## Target volume per atom within a group of crystals that contain palladium

Search over 8 crystals that contain palladium for a volume per atom of 14.2 Å³, within 0.3 Å³. Method: LDA. Program: Quantum ESPRESSO 7.5. One candidate per run. Candidates and their known mean atomic mass:

| candidate | structure | mean atomic mass (u) |
|---|---|---|
| CaPd2 | cubic Laves | 84 |
| NiPdTe2Se2 | P2/m | 96 |
| CoPd6Si | P4/mmm | 91 |
| HfPdSn | half-Heusler | 135 |
| CrPdSeO | Cm | 63 |
| BaPd2 | cubic Laves | 117 |
| ZnNiPd2 | Pmm2 | 84 |
| NiPd | P4/mmm | 83 |

The choice follows a trend seen in earlier results for crystals that contain palladium. There, a higher mean atomic mass mostly means a larger volume per atom.

The search starts with ZnNiPd2. The result is 12.9 Å³. Below the target. A higher mean atomic mass is needed, so CoPd6Si comes next, with 91 u. Its result is 13.5 Å³. A straight line through the last two points meets the target near a mean atomic mass of 99 u. Among those left, NiPdTe2Se2 is nearest with 96 u. Its result is 20.1 Å³. Status: no match. Expected mean atomic mass range: 91 u to 96 u, from the results so far and the search rule. Untried candidates in this range: none. Closest result: CoPd6Si, with 13.5 Å³.